At which pressure does Ir (fcc) reach a volume per atom of 14.047 Å³, within 0.030 Å³? We answer this with r2SCAN calculations in GPAW. Only the settings 0, 5, 10 and 20 GPa are available for runs.

A first run at 0 GPa returns 14.231 Å³.

It is known that pressure lowers the volume per atom. As the current value is too high, the search moves to 5 GPa and obtains 14.043 Å³.

Since this falls within the tolerance, no further run is needed.